Finding the strain along [001] under uniaxial stress that gives In4SbAsP2 (Pm) a target volume per atom

Find the strain along [001] under uniaxial stress for which the volume per atom of In4SbAsP2 (Pm) is 28.50 Å³, to within 0.01 Å³. The volume per atom comes from PBEsol calculations in VASP. The available settings are -0.75, 0, +0.75 and +1.5 %. There are no runs at any other setting.

At 0 %, the result is 28.32 Å³.

Current value: too low. The physics says that stretching a crystal usually gives it more volume, so the next setting is +0.75 %, and it yields 28.41 Å³.

On a straight line through the last two results, the target sits at about +1.50 %. At +1.5 %, the nearest setting, we get 28.50 Å³.

This lies within the tolerance of the target, and the search is done.